### Searching films with (110) faces for a target ionisation energy

I look for an ionisation energy of 4.791 eV, within 0.100 eV, among 15 films with (110) faces. Each candidate is calculated separately with r2SCAN in VASP. Each candidate's mean nearest-neighbour distance, taken from earlier calculations, is shown below.

```
candidate,crystal structure,film,mean nearest-neighbour distance (Å)
Cd3SeS2(110),Cmc2_1,6.3 Å,2.5109
Sr2SeS(110),P4/mmm,9.3 Å,3.0311
CdS(110),zinc blende,8.2 Å,2.4882
Cd3TeSe2(110),Cmc2_1,8.7 Å,2.6308
PbO2(110),rutile,14.1 Å,2.1404
InSb(110),zinc blende,7.0 Å,2.8356
TiO2(110),I4_1/amd,6.7 Å,1.8493
LiF(110),rock salt,7.2 Å,1.9145
ZrSiO4(110),I4_1/amd,4.7 Å,1.7242
CdGeP2(110),I-42d,4.0 Å,2.3029
MgGeP2(110),I-42d,8.2 Å,2.3348
SrS(110),rock salt,16.9 Å,2.9561
ZrO2(110),I4_1/amd,7.1 Å,2.0013
BeSe(110),zinc blende,3.6 Å,2.1296
HgTe(110),–,"7 Å, Te at the surface",2.8066
```

Among films with (110) faces, a larger mean nearest-neighbour distance has mostly gone with a lower ionisation energy in earlier results. This guides my choice. I begin with LiF(110) and get an ionisation energy of 7.550 eV. Too high. Moving to a larger mean nearest-neighbour distance, the next choice is SrS(110) (2.9561 Å), which yields 4.274 eV. Linear estimate: the target lies near a mean nearest-neighbour distance of 2.7917 Å. The closest remaining candidate is HgTe(110) (2.8066 Å), which gives 5.160 eV. A linear estimate gives a mean nearest-neighbour distance of about 2.8689 Å. Among the remaining candidates, InSb(110) is closest with 2.8356 Å. It gives 4.803 eV. This crystal fits, which ends the search.